### Looking for the pressure that gives CrW2MoO12 (Imm2) the wanted lattice parameter c

This search looks for the pressure that brings the lattice parameter c of CrW2MoO12 (Imm2) to 8.374 Å (tolerance 0.040 Å). Calculations use PET-MAD-S 1.6 in UPET. The available settings are limited to 0, 4, 8 and 16 GPa, and the answer must be sought among these.

At 4 GPa the first run comes out at 7.946 Å.

0 GPa is the next setting to try, since the current value is too low and pressure usually shortens the lattice parameters. It comes out at 8.377 Å.

That matches 8.374 Å within the tolerance. Search finished.